**Finding a crystal of the desired maximum zone-centre phonon frequency without LO shift among crystals of two elements**

We looked for a crystal with a maximum zone-centre phonon frequency without LO shift of 186.06 cm⁻¹, within 30.00 cm⁻¹, among 15 crystals of two elements. Each candidate was calculated in turn with WC in GPAW 26.7.0. The table below lists the mean atomic mass of the candidates, which was known before the search began.

| candidate | mean atomic mass (u) |
|---|---|
| YCu (CsCl type) | 76.2 |
| VB2 (P6/mmm) | 24.2 |
| GaP (wurtzite) | 50.3 |
| NaH (rock salt) | 12.0 |
| In2Si (antifluorite) | 85.9 |
| TaB2 (P6/mmm) | 67.5 |
| Mg3P2 (P-3m1) | 27.0 |
| CeO (rock salt) | 78.1 |
| K2Se (antifluorite) | 52.4 |
| Na3Au (Fm-3m) | 66.5 |
| AlSb (wurtzite) | 74.4 |
| PbS (rock salt) | 119.6 |
| YSn3 (Cu3Au type) | 111.3 |
| CdAg (CsCl type) | 110.1 |
| CoH (rock salt) | 30.0 |

Earlier results for crystals of two elements had shown that those with a higher mean atomic mass mostly had a lower maximum zone-centre phonon frequency without LO shift, and this guided the choice. The first crystal calculated was VB2. Its maximum zone-centre phonon frequency without LO shift came out at 931.68 cm⁻¹. Since the result was too high, the search moved to PbS, a crystal with a higher mean atomic mass of 119.6 u. Its value was 71.53 cm⁻¹. A straight line through the two most recent results met the target at a mean atomic mass of about 106.9 u. Since CdAg came nearest with 110.1 u, it was taken next and gave 137.68 cm⁻¹. The result fell short of the target, and a candidate with a lower mean atomic mass was chosen, In2Si at 85.9 u. This gave 178.69 cm⁻¹. This result met the target of 186.06 cm⁻¹ within the tolerance, so the crystal sought had been identified after four runs.